At which biaxial strain in the (0001) plane does the volume per atom of Li2ZrTeO6 (R3) reach 11.37 Å³, within 0.02 Å³? Calculations with SevenNet-0 in SevenNet 0.13.0 answer this. The data set covers -1.6, -0.8, 0, +0.8 and +1.6 % and no other settings.

At 0 %, the first run gives 11.16 Å³. The last value was too low. It is known that stretching a crystal usually gives it more volume. The next run therefore uses +1.6 %, and the result is 11.38 Å³.

The result is within the tolerance, so no further run is needed. For exactly 11.37 Å³, interpolation between the runs gives about +1.527 %.